Target: a work function of 4.497 eV within 0.020 eV, among 9 sheets that contain tantalum. Each candidate is calculated in turn with PBEsol in GPAW. Each candidate's mean nearest-neighbour distance is already known from earlier calculations:

| candidate | mean nearest-neighbour distance (Å) |
|---|---|
| Ta2CS2 | 2.3201 |
| TaNbSb2Se8 | 2.5857 |
| TaCrSe4 | 2.4958 |
| TaW2S6 | 2.4087 |
| TaMoSe4 | 2.5431 |
| TaNbSb2S8 | 2.4747 |
| TaW2MoSe8 | 2.5324 |
| TaWSe4 | 2.5415 |
| Ta2SiTe2 | 2.6291 |

In earlier results for sheets that contain tantalum, mean nearest-neighbour distances and work functions mostly move in opposite directions: a larger mean nearest-neighbour distance usually means a smaller work function. This guides the choice.

1. Candidate 1 is TaW2S6, with a work function of 5.820 eV.
2. The result is too high, which points to a larger mean nearest-neighbour distance. The next candidate is therefore Ta2SiTe2, with a mean nearest-neighbour distance of 2.6291 Å, and it gives 4.499 eV.

Done after two runs: Ta2SiTe2 reaches 4.499 eV.